Out of 11 crystals of space group I4mm that contain nitrogen, which one comes to a density of 12.53 g/cm³, within 0.30 g/cm³? We check the candidates one after another with r2SCAN in the unnamed plane-wave code. Here is the known mean atomic mass for each candidate:

```
candidate   mean atomic mass (u)
Ti2NbCN2                    38.1
HfTiNbN3                    60.2
Ti2MoCN2                    38.6
Ta4Cr3RuN4                  86.4
HfTiVN3                     53.2
GaInBN3                     39.6
Ta4CrRu3N4                  94.6
GaInSbN3                    58.1
HfTaNbN3                    82.4
AlGaInN3                    42.3
HfTiSnN3                    64.5
```

Earlier results for crystals of space group I4mm that contain nitrogen offer a useful guide: those with a higher mean atomic mass mostly have a higher density as well. Our first calculation, for Ti2NbCN2, gives 6.23 g/cm³. That is too low, so the next pick has a higher mean atomic mass: Ta4Cr3RuN4, at 86.4 u. It gives 12.76 g/cm³. That matches the target of 12.53 g/cm³, so this crystal is the one the search was after.